There are 11 candidates, all mercury-doped crystals. The goal is a substitution energy of 0.7 eV, with a tolerance of 0.1 eV. Calculations use MACE-MPA-0 in MACE, one crystal at a time.

The table lists the distance to the site's neighbours for each candidate. The values come from earlier calculations.

| candidate | crystal structure | defect | mean distance to neighbours (Å) |
|---|---|---|---|
| Mg2Al5 | I4/mmm | Hg-doped, cell of 35 atoms | 3.01 |
| NaLiNb2O6 | R3 | Hg-doped, cell of 40 atoms | 2.44 |
| Ga4B2SbP5 | P3m1 | Hg-doped, cell of 48 atoms | 2.47 |
| AlGaCdS4 | P2 | Hg-doped, cell of 28 atoms | 2.60 |
| MnAlGe | P4/nmm | Hg-doped, cell of 24 atoms | 2.80 |
| Al5Mo | R-3c | Hg-doped, cell of 48 atoms | 2.84 |
| AgInTe2 | R-3m | Hg-doped, cell of 28 atoms | 3.13 |
| GaInSe2 | – | Hg-doped, sheet, cell of 32 atoms | 2.79 |
| LuCu2O4 | I4_1/a | Hg-doped, cell of 28 atoms | 2.24 |
| AlCuGeSe4 | I-4 | Hg-doped, cell of 35 atoms | 2.68 |
| Ga2InCuO4 | P-6m2 | Hg-doped, cell of 32 atoms | 2.29 |

Among mercury-doped crystals, a larger distance to the site's neighbours mostly goes with a lower substitution energy. Earlier results show this. The choice of candidate follows it.

1. First up: Hg-doped Ga2InCuO4, with a calculated substitution energy of 5.1 eV.
2. The value lies above the target. A candidate with a larger distance to the site's neighbours is needed. Hg-doped AgInTe2, at 3.13 Å, gives 0.7 eV.

This is the crystal that was looked for. The search took two runs.